**Finding the pressure that gives CsGaO2 (Fd-3m) a chosen density**

The question now is at which pressure the density of CsGaO2 (Fd-3m) reaches 5.742 g/cm³, to within 0.030 g/cm³. I answer it with PET-MAD-S 1.6 calculations in UPET. For this question I work with the settings 0, 5, 10 and 15 GPa only, because those are the ones at which a run can be done.

Starting at 0 GPa, I find 5.251 g/cm³. Since the value is too low and pressure raises the density, I shift to 5 GPa. The result there is 5.516 g/cm³.

From a straight line through the two latest points I estimate about 9.3 GPa. So I run at 10 GPa, the nearest setting available, and find 5.745 g/cm³. This is close enough to the target of 5.742 g/cm³, and the search ends after three runs.